Biaxial strain in the (001) plane needed for a chosen in-plane stress in ErNbO4 (I-4m2)

We look for the biaxial strain in the (001) plane at which ErNbO4 (I-4m2) has an in-plane stress of 4.5 GPa, within 0.5 GPa. The runs use SevenNet-l3i5 in SevenNet. The search is limited to -2, -1, +1 and +2 %. Runs at other settings are not possible.

Starting at −1 % yields −2.4 GPa.

So far the result is too low. We know that more stretching needs more tensile stress. This points to +1 %, which gives 2.4 GPa.

A straight line through the last two points gives about +1.9 %. The nearest available setting is +2 %. It yields 4.8 GPa.

The value is close enough. The search ends after three runs.